**Screening films with (11-20) faces by electron affinity**

Which of 14 films with (11-20) faces has an electron affinity of 4.014 eV, within 0.100 eV? Candidates are calculated one at a time, using PBE+D3(BJ) in Quantum ESPRESSO. Structure relaxation used a different method: PBE.

Earlier calculations supply the band gap for each candidate. The table below gives them.

```
candidate        crystal structure                    film  band gap (eV)
Hg3TeSeS(11-20)               P3m1                   8.9 Å            0.7
RbClO3(11-20)                  R3m                  12.1 Å            5.2
LaLuO3(11-20)                 P3m1                   7.5 Å            2.8
AlGaSbP(11-20)                   –  8 Å, Sb at the surface            1.2
LiCl(11-20)               wurtzite                  11.8 Å            5.9
Na3BrCl2(11-20)              P-6m2                   8.0 Å            4.2
Al2O3(11-20)                   R-3                   4.8 Å            3.4
CsKO(11-20)                      –   8 Å, K at the surface            0.4
CdTe(11-20)               wurtzite                  11.6 Å            1.4
AlGaPN(11-20)                 P3m1                   7.0 Å            1.5
Al4AsP3(11-20)                 R3m                   9.8 Å            0.9
In2AsP(11-20)                  R3m                   8.6 Å            1.0
ZnSnN2(11-20)                  R3m                   6.8 Å            0.3
Al5As3P2(11-20)                R3m                   8.0 Å            1.2
```

For films with (11-20) faces, band gap and electron affinity tend to move in opposite directions. Earlier results show a larger band gap mostly paired with a smaller electron affinity. This steers the choice.

First up: Al2O3(11-20), with a calculated electron affinity of 3.494 eV. The value lies below the target. A candidate with a smaller band gap is needed. AlGaPN(11-20), at 1.5 eV, gives 3.786 eV. The result falls short of the target. So the search moves to a smaller band gap, picking AlGaSbP(11-20) (1.2 eV). The result is 3.873 eV. Too low. In2AsP(11-20), with a smaller band gap of 1.0 eV, comes next. It yields 4.079 eV. This is the crystal that was looked for. The search took four runs.